The question to be answered is which of 12 crystals that contain lithium has a density of 1.880 g/cm³, within 0.200 g/cm³. The density is calculated for one candidate at a time with PBE in CP2K.

For all candidates, the mean atomic mass is known in advance. The values are as follows.

```
candidate      structure  mean atomic mass (u)
Li3NiC4             Immm                  15.9
Li2PtSb            F-43m                  82.7
LiBi              P4/mmm                 108.0
LiZnB2             P-6m2                  23.5
Li4MnF7            F-43m                  18.0
Li2O        antifluorite                  10.0
LiAgSe            P4/mmm                  64.6
Li4GaIn2As          R-3m                  50.3
LiCuIBr              R3m                  69.3
Li2BrCl           P4/mmm                  32.3
NaLiTaNbO6            C2                  40.0
LiPd2BiO4         P4/nmm                  61.6
```

Among crystals that contain lithium, a higher mean atomic mass has mostly been found to go with a higher density. The choice of candidates is guided accordingly. LiAgSe is calculated first. The result is 4.418 g/cm³. This is too high, so a crystal with a lower mean atomic mass is taken next: Li2BrCl, whose mean atomic mass is 32.3 u. It gives 2.786 g/cm³. From a linear estimate based on the last two results, the target should be met at a mean atomic mass near 14.4 u. The closest candidate left is Li3NiC4, with 15.9 u, for which 2.576 g/cm³ is obtained. A value above the target calls for a crystal with a lower mean atomic mass. The choice falls on Li2O (10.0 u), which yields 1.988 g/cm³. This crystal is therefore the one sought, and the search is ended.